Searching crystals with the antifluorite structure for a target elastic constant C44

Here we go through 12 crystals with the antifluorite structure, calculating the elastic constant C44 of one at a time with SevenNet-0 in SevenNet 0.13.0, until one reaches 21 GPa within 1 GPa.

The table below lists the formation energy of each candidate, taken from earlier calculations.

```
candidate	formation energy (eV/atom)
Fe2Ni	0.4842
Hf2Co	-0.1156
Al2Ni	-0.5230
In2Au	-0.2477
Mg2Pb	-0.0510
Co2P	-0.5727
Mg2Sn	-0.1851
Mg2Si	-0.1079
Pd2Si	-0.6594
Mg2Ge	-0.2786
Al2Au	-0.4488
Al2Pt	-0.9505
```

Earlier work on crystals with the antifluorite structure shows that their elastic constants C44 mostly fall as their formation energies grow, so the formation energy of a candidate is a fair guide to its elastic constant C44. Our first choice is Mg2Ge, with a result of 19 GPa. That falls short. A crystal with a lower formation energy is next, namely Al2Au at −0.4488 eV/atom, giving 21 GPa. So this is the crystal that matches the target of 21 GPa, and the search ends.